### Search among crystals that contain bismuth for a crystal with a given degree of spin polarisation near the Fermi level

We search 8 crystals that contain bismuth for a degree of spin polarisation near the Fermi level of 58.8 %, within 3.0 %, with one AM05 calculation in SIESTA per candidate. The table lists the mean nearest-neighbour distance of each candidate from previous calculations.

```json
[
  {"candidate": "FeRuBi2O6 (C2/m)", "mean nearest-neighbour distance (Å)": 2.03},
  {"candidate": "AlFeBi2O6 (C2/m)", "mean nearest-neighbour distance (Å)": 1.99},
  {"candidate": "CaCoNiBi2 (I-4m2)", "mean nearest-neighbour distance (Å)": 2.74},
  {"candidate": "Sc2RuBiO6 (R3)", "mean nearest-neighbour distance (Å)": 2.06},
  {"candidate": "FeRuBi2O6 (R3)", "mean nearest-neighbour distance (Å)": 2.08},
  {"candidate": "Fe2RuBiO6 (R3)", "mean nearest-neighbour distance (Å)": 1.98},
  {"candidate": "MnBi (NiAs type)", "mean nearest-neighbour distance (Å)": 2.82},
  {"candidate": "Al2RuBiO6 (R3)", "mean nearest-neighbour distance (Å)": 1.95}
]
```

Since earlier results for crystals that contain bismuth show that a larger mean nearest-neighbour distance mostly goes with a lower degree of spin polarisation near the Fermi level, the choice follows this trend.

The search begins with Al2RuBiO6, with a degree of spin polarisation near the Fermi level of 92.1 %.

This is too high, so a crystal with a larger mean nearest-neighbour distance follows: FeRuBi2O6 (R3) (2.08 Å), which gives 21.2 %.

The straight line through the last two results reaches the target near a mean nearest-neighbour distance of 2.01 Å. The nearest candidate left is AlFeBi2O6 (1.99 Å), with 59.2 %.

This crystal matches the target of 58.8 % within tolerance and is the one sought, found after three runs.